The question here is at which biaxial strain in the (001) plane the density of Ag3Pt (Cu3Au type) reaches 13.269 g/cm³, within 0.006 g/cm³. I answered it with PBEsol calculations in VASP 6.6.1. I could run the calculations only at the following settings: 0, +0.75, +1.5 and +2.25 %.

A first run at 0 % resulted in 13.382 g/cm³. It is known that stretching a crystal usually lowers its density. Because the current value was too high, this pointed to +0.75 % as the next setting, and the run there gave 13.329 g/cm³.

A straight line through the last two runs reaches the target at about +1.60 %. The nearest available setting is +1.5 %, and it gave 13.286 g/cm³. That step moved toward the target without reaching it. The next run, further on at +2.25 %, gave 13.258 g/cm³. The search ended without a match. The target of 13.269 g/cm³ falls between the results for the neighbouring settings +1.5 % and +2.25 %, but both lie outside the tolerance. I report +2.25 % as the closest, at 13.258 g/cm³, and linear interpolation places the target near +1.96 %.